**Search among crystals that contain zinc by minimum optical phonon frequency**

This section searches 10 crystals that contain zinc for one with a minimum optical phonon frequency of 52.0 cm⁻¹, within 2.0 cm⁻¹, calculating one candidate at a time with optPBE-vdW in VASP 6.6.1. Known values of mean nearest-neighbour distance, from earlier calculations, are collected in the table below for all candidates.

```
candidate	structure	mean nearest-neighbour distance (Å)
Zn2AlAuTe4	I-42m	2.6871
Zn3Be2Se4S	I-4m2	2.3537
ZnAlPSe	R3m	2.3987
ZnSnAs2	I-42d	2.5514
Zn2GaPN4	I-4	1.8060
ZnAlSbSe	R3m	2.5477
ZnBeTe2	P3m1	2.5289
NaZn2AlTe4	I-42m	2.7115
Zn2AlAgTe4	I-42m	2.6896
ZnAlSeN	R3m	2.1179
```

Earlier results for crystals that contain zinc show that those with a larger mean nearest-neighbour distance mostly have a lower minimum optical phonon frequency. This guides the choice of candidates. The search begins with Zn2AlAuTe4, which gives 27.1 cm⁻¹. Too low. Moving to a smaller mean nearest-neighbour distance, the next choice is ZnBeTe2 (2.5289 Å), which yields 50.8 cm⁻¹. This is the crystal that was looked for, and the search ends here.